Exercise: which of 14 crystals of three elements has a transverse speed of sound of 4.7 km/s, within 0.1 km/s? The transverse speed of sound is calculated one candidate at a time with PET-OMat-S in UPET 0.3.1.

Values of volume per atom for the candidates, known from earlier calculations, are given in the table.

\begin{tabular}{lr}
\hline
candidate & volume per atom (Å³) \\
\hline
CoCuRu2 (P-6m2) & 12.709 \\
TaNb2C3 (P2/m) & 11.364 \\
MgSnN2 (R-3m) & 11.552 \\
Sc2AlN3 (C2/c) & 10.617 \\
Hf3Si3N8 (P-6) & 13.670 \\
La4Bi3Sb (Pm-3m) & 36.507 \\
YIn3C3 (P6\_3/mmc) & 16.642 \\
CdCuO2 (P-4m2) & 12.397 \\
MnCo2Ni2 (R-3m) & 10.843 \\
Co4RuSi10 (R-3m) & 13.301 \\
ZrTi2N3 (C2/m) & 10.514 \\
MgMnSe2 (P-4m2) & 26.262 \\
GaNi2Sb (Pmn2\_1) & 15.414 \\
WMoO6 (Fm-3m) & 14.117 \\
\hline
\end{tabular}

The choice is guided by a trend seen in earlier results for crystals of three elements: a larger volume per atom mostly comes with a lower transverse speed of sound. Start with CdCuO2. The result is 2.1 km/s. The result is below target, so a smaller volume per atom is called for. ZrTi2N3 has 10.514 Å³ and comes out at 4.7 km/s. At 4.7 km/s, ZrTi2N3 fulfils the condition, and the search is complete after two runs.